Search among films with (110) faces for a target surface energy

To find which of 12 films with (110) faces reaches a surface energy of 1.7 J/m² within 0.1 J/m², we ran PET-OMat-S calculations in UPET 0.3.1, one candidate at a time. The mean nearest-neighbour distance of each candidate was already known from earlier calculations and is listed below.

```
candidate        crystal structure    film  mean nearest-neighbour distance (Å)
TiTaCoRu(110)                 P4mm   4.4 Å                                2.453
K3GaP2(110)                   C2/c   7.3 Å                                2.694
MnFeNi(110)                   I4mm   6.9 Å                                2.445
Na2CdPb(110)                 F-43m   8.0 Å                                3.162
WSiGe(110)                    I4mm  11.6 Å                                2.581
Cs2SnI4Br2(110)               Imm2  20.6 Å                                3.071
MnRh(110)                CsCl type   8.5 Å                                2.570
Li2SnPb(110)               Heusler   9.9 Å                                3.046
Sn(110)                        fcc   8.5 Å                                3.182
Fe2Co(110)                    Cmme   4.6 Å                                2.385
AlFe2Si(110)               Heusler   5.9 Å                                2.406
TaNbC2(110)                 P4/mmm   6.7 Å                                2.187
```

Earlier results had shown that, for films with (110) faces, the mean nearest-neighbour distance and surface energy mostly move in opposite directions, a larger mean nearest-neighbour distance going with a lower surface energy. This informed the choice.

1. The search began with Cs2SnI4Br2(110). Its surface energy was 0.0 J/m².
2. This was too low, so a crystal with a smaller mean nearest-neighbour distance came next: TiTaCoRu(110), whose mean nearest-neighbour distance is 2.453 Å. It gave 2.0 J/m².
3. A linear estimate gave about 2.546 Å for the mean nearest-neighbour distance. The closest candidate left was MnRh(110), with 2.570 Å, and it came out at 1.9 J/m².
4. From a linear estimate through the last two results, the target lay near a mean nearest-neighbour distance of 2.804 Å. Of the candidates left, K3GaP2(110) came closest with 2.694 Å. It gave 0.2 J/m².
5. Joining the last two results by a straight line gave a mean nearest-neighbour distance of about 2.585 Å. We took WSiGe(110), the nearest remaining candidate at 2.581 Å, and got 1.7 J/m².

So this was the crystal in question, found after five runs.